## Screening crystals that contain germanium by maximum zone-centre phonon frequency without LO shift

This report follows a search among 11 crystals that contain germanium. The target is a maximum zone-centre phonon frequency without LO shift of 816 cm⁻¹ within 10 cm⁻¹, and we calculate each candidate with PET-OMAD-S in UPET.

The following table collects the mean nearest-neighbour distance of the candidates from earlier calculations.

| candidate | structure | mean nearest-neighbour distance (Å) |
|---|---|---|
| SiGe | P6_3mc | 2.3916 |
| TiVGe2 | Cmmm | 2.5343 |
| TiPdGe | half-Heusler | 2.5470 |
| HfGeS | P4/nmm | 2.6245 |
| Ge3SnSe4 | Cmmm | 2.7923 |
| GeSnSb4S8 | Cm | 2.5198 |
| SiGe5 | I-4m2 | 2.4281 |
| Cu2HgGeS4 | I-42m | 2.2995 |
| ZrSi2Ge2C | Cm | 2.1012 |
| Ta3Nb3Ge2 | R32 | 2.6304 |
| La2ZnPtGe2 | P-6m2 | 2.7189 |

Earlier results for crystals that contain germanium show that those with a larger mean nearest-neighbour distance mostly have a lower maximum zone-centre phonon frequency without LO shift, and this guides the choice. For La2ZnPtGe2, the first candidate, we get 216 cm⁻¹. To bring the value up, we take ZrSi2Ge2C, a crystal with a smaller mean nearest-neighbour distance of 2.1012 Å. The result is 816 cm⁻¹. This is the crystal in question, and the search ends after two runs.